At which shear strain between [110] and [001] does the band gap of BaZrO3 (cubic perovskite) reach 3.153 eV, within 0.010 eV? Calculations with SG4 in VASP answer this. The available settings are limited to 0, +1.5, +3 and +4.5 %.

The first run, at 0 %, gives 3.179 eV.

The starting setting lay at the limit of the range, and its value exceeded the target. All remaining candidates lay on one side of it. +1.5 % was tried next and gave 3.111 eV. The target of 3.153 eV falls between the results of the neighbouring settings 0 % and +1.5 %. No setting lies between them, and neither result is within the tolerance. 0 % gives the closest value, 3.179 eV. Linear interpolation estimates the crossing at about +0.6 %.